The target is a change in volume per atom of 4.36 %, with a tolerance of 0.10 %. We compute candidates from 10 point defects in crystals that contain antimony one after the other, using PBE+D3(BJ) in GPAW.

The following table gives the distance to the site's neighbours of the candidates, as obtained in earlier calculations.

| candidate | crystal structure | defect | mean distance to neighbours (Å) |
|---|---|---|---|
| SbAsF6 | Pm | Si-doped, cell of 32 atoms | 1.633 |
| BiSb3Te4S2 | Cm | Pb-doped, cell of 30 atoms | 2.945 |
| BiSbTe3 | R-3m | I-doped, cell of 30 atoms | 3.221 |
| Sb2TeSe2 | R3m | 25% Bi, +2% biaxial strain in the (0001) plane | 3.023 |
| BaCdSbF | P4/nmm | 25% Te | 2.999 |
| Sb2SeSI2 | Pmn2_1 | Cd-doped, cell of 24 atoms | 2.708 |
| Cd6SnSb | P4/mmm | 16.7% Pb | 3.252 |
| GaSbTe3 | R3m | 14.3% Pb | 3.105 |
| BiSbS3 | Cm | Pb-doped, cell of 30 atoms | 2.754 |
| InSbTe2Se | R3m | 25% Bi | 2.970 |

Among point defects in crystals that contain antimony, a larger distance to the site's neighbours mostly goes with a larger change in volume per atom, according to earlier results. We use this to pick the next candidate.

We start with Cd-doped Sb2SeSI2. The calculation gives -0.23 %.

Since the result is too low, we go to a larger distance to the site's neighbours: I-doped BiSbTe3, at 3.221 Å, gives 1.10 %.

To raise the result, we pick Cd6SnSb with 16.7% Pb, whose distance to the site's neighbours is larger at 3.252 Å. The calculation gives 4.32 %.

This crystal is the one the search looks for, and the search ends after three runs.